# A worked search: maximum zone-centre phonon frequency without LO shift across crystals of space group I4/mmm

We have 9 crystals of space group I4/mmm and want one whose maximum zone-centre phonon frequency without LO shift is 132.1 cm⁻¹, give or take 10.0 cm⁻¹. The maximum zone-centre phonon frequency without LO shift is calculated with GPAW at the PBEsol level, one crystal at a time. The mean atomic mass is already known for all the candidates. It is listed below.

| candidate | mean atomic mass (u) |
|---|---|
| TiMo2 | 79.92 |
| In3AsP2 | 80.22 |
| Al2Ni | 37.55 |
| KCu2Se2 | 64.83 |
| ZrPb3 | 178.21 |
| V2In | 72.23 |
| MoSi2 | 50.71 |
| Ga3SbS4 | 57.40 |
| Al3Mo | 44.22 |

For crystals of space group I4/mmm, earlier results suggest that the maximum zone-centre phonon frequency without LO shift is mostly lower where the mean atomic mass is higher. This is our guide in choosing the next candidate.

1. The first candidate is Ga3SbS4. Its maximum zone-centre phonon frequency without LO shift comes out as 199.5 cm⁻¹.
2. Since the value is too high, we look for a higher mean atomic mass. In3AsP2 has 80.22 u, and its result is 243.7 cm⁻¹.
3. Against the rule of thumb, In3AsP2 takes us further from the target. This shows that mean atomic mass is not the only thing that matters, but we continue. We are above the target, so we go to ZrPb3, whose mean atomic mass is higher at 178.21 u. This gives 127.4 cm⁻¹.

That is within the tolerance. ZrPb3 has the required value, 127.4 cm⁻¹, found in three runs.